The task is to find the biaxial strain in the (001) plane at which the mean nearest-neighbour distance of TiGa3 (I4/mmm) reaches 2.6627 Å, within 0.0020 Å. We answer this with PBEsol calculations in the unnamed plane-wave code. The workflow can run calculations only at -0.5, 0, +0.5 and +1 %.

The first run, at 0 %, gives 2.6483 Å. The next run uses +0.5 %. It was chosen because the value so far is too low and because stretching a crystal usually moves its atoms apart. The result is 2.6615 Å. Since this is close enough to 2.6627 Å, within the tolerance, no further runs are needed. The search took two runs in total.